The task: find, among 12 crystals of space group C2/m, a crystal whose formation energy is −0.44 eV/atom, within 0.08 eV/atom. Each candidate gets its own LDA calculation in GPAW. The table lists the mean atomic mass of each candidate, which we already know.

```
candidate  mean atomic mass (u)
Ta3WC4                    96.84
SrCaCd4P4                 70.12
MgZn2O3                   33.84
CeYCo4Si4                 57.71
SiGePb2O8                 53.59
ScAlN2                    24.99
Pb4Te2SeS                149.38
NiCu4                     62.58
Hf3NbSe8                 105.01
TiO                       31.93
HfSn3O8                   55.22
TaMo3N2                   82.80
```

For crystals of space group C2/m, earlier results link a higher mean atomic mass to a higher formation energy in most cases. We let this steer the search. The first candidate is MgZn2O3. It gives −2.09 eV/atom. The result falls short, so we pick Ta3WC4, whose mean atomic mass is higher at 96.84 u. We obtain −0.49 eV/atom. So this is the crystal we want. The search takes two runs in total.